For NaCl (rock salt), the pressure giving a density of 2.203 g/cm³, to within 0.020 g/cm³, was sought through a series of calculations with PET-OMAD-S in UPET. The available settings were limited to 0, 2, 4 and 6 GPa, and no runs were made at other values.

A first calculation at 6 GPa yielded 2.583 g/cm³. It was known that pressure raises the density. As the value was too high, 4 GPa was chosen next, and it gave 2.477 g/cm³. A straight line through the last two runs reached the target at about -1.2 GPa. The nearest available setting, 0 GPa, gave 2.198 g/cm³. This met the tolerance, and the search stopped after three runs.